# Reaching a set lattice parameter c in Zr2PbO3 (P-6m2) by adjusting the pressure

Which pressure brings the lattice parameter c of Zr2PbO3 (P-6m2) to 9.79 Å, give or take 0.02 Å? The answer comes from PBEsol calculations in VASP 6.6.1. The data set covers 0, 3, 6 and 9 GPa and no intermediate settings.

Starting at 0 GPa gives a value of 10.10 Å. So far the result is too high, and pressure usually shortens the lattice parameters. This points to 3 GPa as the next setting. It gives 9.92 Å.

Following a straight line through the last two points, the target should be reached near 5.2 GPa. At 6 GPa, the closest available setting, the result is 9.79 Å. Since this lies within the tolerance of the target, no further runs are needed.